Si5Ge3 (P3m1): adjusting biaxial strain in the (0001) plane to reach a chosen mean nearest-neighbour distance

Using Tersoff in LAMMPS 22 Jul 2025, we look for the biaxial strain in the (0001) plane at which the mean nearest-neighbour distance of Si5Ge3 (P3m1) comes to 2.3652 Å, with a tolerance of 0.0007 Å. We can only run the calculations at -1.5, -1, -0.5 and 0 %.

At 0 %, our first run yields 2.3699 Å.

The current value is too high, and stretching a crystal usually moves its atoms apart. The next setting is therefore -1 %. It returns 2.3609 Å.

We fit a straight line to the last two runs and find the target at roughly -0.52 %. Running at -0.5 %, the nearest available setting, gives 2.3654 Å.

Since the value is within the tolerance, the search ends.